Which of 15 crystals that contain antimony has a band gap of 2.140 eV, within 0.040 eV? We calculate the band gap one candidate at a time with PBEsol in VASP.

The candidates and their formation energies, known from earlier calculations, are listed below.

| candidate | structure | formation energy (eV/atom) |
|---|---|---|
| Ta3SbO8F4 | Fmmm | -2.5762 |
| Al8Sb3AsP4 | R3m | -0.3089 |
| GaIn7Sb7N | Cm | 0.0197 |
| RuSbS | P2_1/c | -0.5308 |
| B3SbP2 | Cmc2_1 | -0.0646 |
| GaIn5Sb6 | P3m1 | -0.0581 |
| Al2GaInSb2AsP | Cm | -0.1956 |
| InSb2 | P6/mmm | 0.0677 |
| Be2SiSnSb3As | P1 | 0.0312 |
| SiSb2 | Pa-3 | 0.1881 |
| InAlSb2 | F-43m | -0.0794 |
| Al2InSbP2 | I-4m2 | -0.2545 |
| GaInBiSb | R3m | 0.0143 |
| AlGa7Sb2N6 | Pm | -0.2043 |
| Al4InSb2As3 | Cm | -0.2408 |

For crystals that contain antimony, earlier results indicate that the band gap is mostly smaller where the formation energy is higher, and the search made use of this.

The search starts with InSb2, for which the band gap is 0.000 eV. The value falls short of the target, so the next candidate has a lower formation energy. This is Ta3SbO8F4, with -2.5762 eV/atom, and it gives 2.133 eV. This is the crystal that was sought, and the search ends here.